We look for the biaxial strain in the (0001) plane at which Al2Co2Cu3 (R3m) has a volume per atom of 11.82 Å³, within 0.02 Å³, using PBEsol calculations in VASP 6.6.1. Calculations are available only at the following settings: -1, -0.5, 0, +0.5 and +1 %.

Starting at 0 %, the run gives 11.99 Å³.

So far the result is too high. It is known that stretching a crystal usually gives it more volume. The search therefore continues with −1 % and obtains 11.82 Å³.

The search is complete, since the result now meets the target of 11.82 Å³ within the tolerance. It used two runs.